A screen of crystals that contain arsenic by density

The target is a density of 5.375 g/cm³, within 0.090 g/cm³. There are 11 crystals that contain arsenic to choose from. Candidates are calculated one by one, using PBE+D3(BJ) in VASP. The mean atomic mass is already available for all candidates. The table gives it.

| candidate | structure | mean atomic mass (u) |
|---|---|---|
| GeSnAs2 | R3m | 85 |
| GaInAsP | R3m | 73 |
| GaIn2As3 | Imm2 | 87 |
| As2S3 | P-1 | 49 |
| CuAsBr4 | C2/m | 76 |
| AsHS3 | R-3 | 34 |
| SbAsTe2Se | P2_1/m | 106 |
| NbAlAs2Br2 | P2/m | 72 |
| CdHgAsCl | P3m1 | 106 |
| Al3InAs2P2 | C2 | 51 |
| Zn3As2 | Pn-3m | 69 |

Earlier results cover crystals that contain arsenic. In them, the density is mostly higher where the mean atomic mass is higher. This helps decide which candidate to try. The first candidate is GaInAsP. Its density comes out at 4.975 g/cm³. The value falls short. So the search moves to a higher mean atomic mass. Next is GeSnAs2, with 85 u. It yields 4.853 g/cm³. Against the rule of thumb, GeSnAs2 moved the result away from the target. The mean atomic mass is not the only factor. The search continues. Since the value lies below the target, we turn to CdHgAsCl, whose mean atomic mass is higher at 106 u. It gives 5.852 g/cm³. Too high. The next candidate needs a lower mean atomic mass. That is GaIn2As3, at 87 u. Its result is 5.458 g/cm³. This is the crystal we were looking for.